# A crystal of specified density from crystals of space group R3m that contain chlorine

Target: a density of 5.1 g/cm³ within 0.1 g/cm³, among 11 crystals of space group R3m that contain chlorine. Each candidate is calculated in turn with PBEsol in VASP. Known mean atomic mass of the candidates:

| candidate | mean atomic mass (u) |
|---|---|
| BaZrPCl | 74 |
| Rb2SI3Cl3 | 77 |
| Cs2CdPbBr3Cl3 | 93 |
| K2TeBr3Cl3 | 61 |
| BaSnNCl | 76 |
| InCuAsCl | 72 |
| Mg2SbCl | 51 |
| BaTiPCl | 63 |
| InAgAsCl | 83 |
| NiAgSbCl | 81 |
| InAuAsCl | 106 |

The choice is guided by earlier results for crystals of space group R3m that contain chlorine: where the mean atomic mass is higher, the density is mostly higher as well.

1. Mg2SbCl comes first and gives 3.4 g/cm³.
2. This is too low, so a crystal with a higher mean atomic mass comes next: BaSnNCl, with 76 u. It gives 5.3 g/cm³.
3. Too high, hence a lower mean atomic mass. BaZrPCl, at 74 u, gives 5.0 g/cm³.

The target of 5.1 g/cm³ is met by BaZrPCl, with 5.0 g/cm³, after three runs.